Among 10 crystals that contain cobalt, we look for a formation energy of −2.215 eV/atom, to within 0.080 eV/atom, running PBE+U in VASP for one candidate after another. Each candidate's mean atomic mass is known in advance and listed below.

```
candidate   structure  mean atomic mass (u)
RbInCoF6         Imma                 41.47
V2Fe2CoO8        Cmce                 30.81
Eu8Al3Co       P6_3mc                112.96
InCo6O8        I4/mmm                 39.76
K2Co2F7            C2                 29.91
Co6Cu4SO12       Fmm2                 36.17
Li2CoBiO4          Cm                 43.22
LiInCoF6         P321                 32.74
CrCoAg2F7        Imma                 41.79
CoCuAgO2         Pnma                 52.47
```

Earlier results for crystals that contain cobalt show that those with a higher mean atomic mass mostly have a higher formation energy. This guides the choice. Starting with RbInCoF6 gives −2.754 eV/atom. Below target, so the search moves to a higher mean atomic mass: CoCuAgO2 at 52.47 u gives −0.765 eV/atom. Drawing a straight line through the last two points suggests a mean atomic mass of roughly 44.45 u, so Li2CoBiO4 (43.22 u) is next. It gives −1.655 eV/atom. That is too high, so a crystal with a lower mean atomic mass is next: CrCoAg2F7, whose mean atomic mass is 41.79 u. It gives −2.209 eV/atom. With a result matching −2.215 eV/atom, this crystal is the one looked for. It took four runs.